### Target lattice parameter a of H4C8N (P-1) reached through the pressure

At which pressure does the lattice parameter a of H4C8N (P-1) come to 3.6502 Å, within 0.0100 Å? This is determined with HSE06+D3(BJ) in VASP. Calculations are available for 0, 1, 2 and 3 GPa only.

The search is started at 0 GPa, which gives 3.7809 Å. The result is too high, and pressure usually shortens the lattice parameters. The next setting is therefore 1 GPa, for which 3.6466 Å is obtained. The target is thus met within the tolerance after two runs.